This example asks at which pressure the density of ZrMoN2 (R-3m) equals 8.8 g/cm³, to within 0.1 g/cm³. We answer it by calculations in GPAW with PBEsol. Calculations are available only at the following settings: 0, 5, 10 and 20 GPa.

The search begins at 10 GPa, where the result is 8.6 g/cm³.

The value so far is too low. Since pressure raises the density, the next setting should lie on the side this indicates, so we try 20 GPa. It gives 8.8 g/cm³. With this, the target of 8.8 g/cm³ is met within the tolerance, and the search is complete.